Which of 13 crystals of space group Pm that contain oxygen has a minimum direct gap of 3.950 eV, within 0.100 eV? Candidates are calculated one at a time with mBJ in VASP. Before the calculations, the structures were relaxed using PBEsol. The mean atomic mass of each candidate is already known and is listed below.

```
candidate,mean atomic mass (u)
Si2GeSnO8,31.3
ZrHfTi2O8,41.1
ScAl3O6,22.2
Ag2H2SeO,52.1
ZrTi2Pb3O9,63.5
CdSiH2O4,25.8
HfMoO5,50.6
Ag2H2SO,44.3
ZrHf2TiO8,52.0
GaIn3O6,51.0
K2TaNbO6,44.8
Ta3VO10,53.8
NaTlH2O2,43.6
```

The choice was guided by earlier results for crystals of space group Pm that contain oxygen, in which a higher mean atomic mass mostly comes with a smaller minimum direct gap.

The first candidate is K2TaNbO6, with a minimum direct gap of 3.098 eV. The value is below the target, and NaTlH2O2, with a lower mean atomic mass of 43.6 u, is tried next. It gives 3.287 eV. Since the value is too low, the next candidate should have a lower mean atomic mass. ZrHfTi2O8 (41.1 u) is chosen and gives 3.941 eV. With this result the search is complete: this crystal is the one required.